The aim is to find the share of Ag replaced by Pt at which Al2AgAu (P-1) has a maximum zone-centre vibration frequency of 341.45 cm⁻¹, within 1.00 cm⁻¹. The runs were made with PET-OMat-S in UPET. Runs are possible at 25, 50, 75 and 100 %, and not at any setting in between.

Starting at 100 %, the calculation gives 348.71 cm⁻¹.

The search began at the edge of the available settings, where the result came out too high. This leaves one direction open, and the run with 75 % gives 341.94 cm⁻¹.

The target, 341.45 cm⁻¹, is reached within the tolerance, so the search ends.